# Search over biaxial strain in the (0001) plane for a chosen volume per atom of ZrHfMo4N6 (P312)

PET-OMAD-S calculations in UPET 0.3.1 are used to find the biaxial strain in the (0001) plane at which ZrHfMo4N6 (P312) has a volume per atom of 10.574 Å³, to within 0.010 Å³. Runs are limited to -1, -0.5, 0, +0.5 and +1 %.

Initial setting 0 % gives 10.424 Å³. Current value: too low. It is known that stretching a crystal usually gives it more volume. This points to +1 % as the next setting, and it gives 10.571 Å³. This meets the target within the tolerance, and no further runs are needed.